# Matching a wanted Debye temperature within crystals of three elements

The goal is a crystal with a Debye temperature of 253.87 K. A deviation of up to 20.00 K is accepted. There are 11 crystals of three elements to choose from. We calculate them one by one with PBE in VASP 6.6.1. Earlier calculations provide the volume per atom for each candidate, as listed in the table.

| candidate | volume per atom (Å³) |
|---|---|
| Cd4HgS5 (I-4m2) | 26.28 |
| CuAgCl2 (P3m1) | 23.21 |
| Al4InSb5 (Imm2) | 31.37 |
| CsCaH3 (cubic perovskite) | 19.76 |
| MnGaCo2 (Heusler) | 11.67 |
| Rb2SnBr6 (Fm-3m) | 36.96 |
| Al2CuO4 (spinel) | 9.73 |
| SiSn3C4 (P-43m) | 14.72 |
| BaPbF4 (R-3m) | 19.28 |
| Ga3InN4 (Pm-3m) | 10.75 |
| LiMg2Ga (Heusler) | 18.57 |

Among crystals of three elements, earlier results link a larger volume per atom to a lower Debye temperature in most cases. This guides the search.

First comes SiSn3C4. Its result is 543.83 K. Too high. The next candidate should have a larger volume per atom. Al4InSb5, at 31.37 Å³, gives 258.67 K. This is the crystal that was sought.